**Dependence of the mean nearest-neighbour distance of Nb2C (CdI2 type) on thickness of a film with (10-10) faces**

Target: mean nearest-neighbour distance of Nb2C (CdI2 type) equal to 2.1458 Å (tolerance 0.0020 Å). Varied: thickness of a film with (10-10) faces. Method: PBEsol, Quantum ESPRESSO 7.5. The permitted settings are 5.4, 8.1, 10.8 and 13.5 Å. No other values can be requested.

Run 1: 13.5 Å, result 2.1514 Å. Result of the first run, at an extreme setting: too high. Settings on one side are therefore excluded, and 10.8 Å is run next. It gives 2.1449 Å. This value meets the target within the tolerance, and the search is finished after two runs.